## Tuning the volume per atom of SrTi2PbO6 (P4mm) by strain along [110] under uniaxial stress

At which strain along [110] under uniaxial stress does the volume per atom of SrTi2PbO6 (P4mm) reach 12.57 Å³, within 0.01 Å³? This was determined by rVV10 calculations in VASP. Results can be obtained at -1.5, 0, +1.5 and +3 %, but not at intermediate or further settings.

The first run, at +3 %, gives 12.69 Å³.

So far the value is too high. It is known that stretching a crystal usually gives it more volume. The search therefore continues with 0 %, and the result is 12.57 Å³. This agrees with the target of 12.57 Å³ within the tolerance, and the search ends after two runs.